Selection of a crystal with a specified minimum direct gap from crystals of three elements

The search concerned 8 crystals of three elements. A minimum direct gap of 3.32 eV, with a tolerance of 0.20 eV, was to be found, and the candidates were calculated one at a time at the LAK level with VASP 6.6.1. All structures had been relaxed previously, using PBEsol. The mean atomic mass, already known for each candidate, is listed in the following table.

```
candidate	structure	mean atomic mass (u)
AlSbO4	P3_121	35
Si3GeO8	Immm	24
VGaO4	Cmmm	31
MgZn2O3	Imm2	34
Zn2SeS	R3m	60
HgCdSe2	P3m1	118
AlPO4	P3_121	20
Ga3SbAs2	P3m1	80
```

For crystals of three elements, it was found earlier that the minimum direct gap is mostly smaller where the mean atomic mass is higher. This trend is used in selecting candidates.

The search was started with Si3GeO8. Its minimum direct gap was found to be 5.02 eV. The value exceeds the target. Accordingly, AlSbO4, whose mean atomic mass is higher at 35 u, was calculated next and yielded 3.44 eV. This crystal is therefore the one that was sought, and the search is ended.